Search over biaxial strain in the (010) plane for the wanted strain normal to the plane of Ba2TaBiO6 (C2/m)

For Ba2TaBiO6 (C2/m), we are looking for the biaxial strain in the (010) plane that gives a strain normal to the plane of 2.8 % within 0.3 %. Each run is a PBEsol calculation in VASP. Only -3, -1.5, +1.5 and +3 % are open to us as settings for the runs.

We started at +3 % and got -2.5 %. Our current value is too low, and a crystal that is stretched in a plane usually gets thinner across it. That tells us which side to search, so the next setting was +1.5 %, giving -1.3 %. A straight line through the last two runs reaches the target at about -3.6 %. The nearest setting we can use is -3 %, which gives 2.7 %. We are now within the tolerance of the target, so no further runs are needed. In total the search took three runs.

Here are all the runs so far, in the order they were made.

| strain (%) | normal strain (%) |
|---|---|
| 3 | -2.5 |
| 1.5 | -1.3 |
| -3 | 2.7 |